How the share of Ga replaced by Al is chosen to give GaCuS2 (R-3m) a wanted lattice parameter c

For GaCuS2 (R-3m), a lattice parameter c of 20.24 Å is wanted, with a tolerance of 0.01 Å. The share of Ga replaced by Al is changed from run to run, and the lattice parameter c is calculated each time with LDA+U in VASP. The choice of settings is limited, since a run can be set up only at 0, 33.3, 66.7 and 100 %.

First, the calculation is run at 33.3 %, giving 20.30 Å. This value is too high. From a single run it cannot be told in which direction to go, so a second run is made at 0 %. It gives 20.33 Å. A straight line through the last two runs reaches the target at about 100 %. The nearest setting available is 100 %, where 20.25 Å is obtained. The difference from the target, 20.24 Å, is now within the tolerance, so the search can be ended.